Selecting among films that contain sodium a crystal with a prescribed ionisation energy

Using HSE06@PBE in GPAW, the ionisation energy is calculated for one candidate after another, in order to find which of 10 films that contain sodium reaches 7.14 eV within 0.08 eV. The geometries used here come from a relaxation carried out beforehand with PBEsol.

The table below lists the band gap of each candidate, as obtained in earlier calculations.

```
candidate	crystal structure	film	band gap (eV)
NaLiAl2O4(010)	C2/m	5.7 Å	5.2
NaSbTeSe(11-20)	R3m	4.2 Å	2.3
Na2O(111)	antifluorite	16.0 Å	3.1
Na3AgO2(111)	–	13 Å, Ag at the surface	1.5
NaAgBrCl(11-20)	R3m	4.1 Å	4.0
NaLiCl2(11-20)	R-3m	5.6 Å	5.6
NaLiAl2Se4(100)	C222_1	9.1 Å	2.0
NaLiGa2Te4(100)	I-4	13.5 Å	2.3
Na2In3AgS6(010)	C2/m	17.0 Å	2.2
NaLiSb2Se4(010)	Cm	8.6 Å	0.7
```

Since earlier results for films that contain sodium show that a larger band gap mostly accompanies a higher ionisation energy, this relation serves as a guide in choosing among the candidates. The search begins with NaAgBrCl(11-20). Its ionisation energy is calculated to be 6.84 eV. The value is too low. Taking NaLiAl2O4(010) next, whose band gap is 5.2 eV and thus larger, gives 6.87 eV. Since the value is too low, a candidate with a larger band gap is chosen, namely NaLiCl2(11-20) (5.6 eV). The calculation gives 7.19 eV. This crystal is therefore the one sought, and the search ends.